### Worked example: the biaxial strain in the (001) plane at which Ge3PbSe4 (Pm) reaches a given band gap

Here the biaxial strain in the (001) plane is varied until the band gap of Ge3PbSe4 (Pm) lies within 0.02 eV of 0.37 eV. Every run uses rev-vdW-DF2 and the program Quantum ESPRESSO. Only the settings -1.5, 0, +1.5 and +3 % can be computed. Intermediate values are not available.

A first calculation at +1.5 % yields 0.77 eV.

Since the result is too high and its trend is not yet known, a second calculation is carried out at -1.5 %, giving 0.37 eV. This is within the tolerance, so the search stops here.